## Determination of the biaxial strain in the (0001) plane that gives Ge3N4 (P6_3/m) a specified minimum direct gap

The objective is a minimum direct gap of 2.3 eV for Ge3N4 (P6_3/m), to within 0.1 eV, by adjusting the biaxial strain in the (0001) plane. Each run is a PBEsol calculation in SIESTA. Only the following settings can be evaluated: -4.5, -3, -1.5 and 0 %.

The first run, at -3 %, gives 2.5 eV.

The value is too high, and one run alone does not indicate the direction of change. A second run at -1.5 % gives 2.3 eV. This is within the tolerance of the target, and the search ends.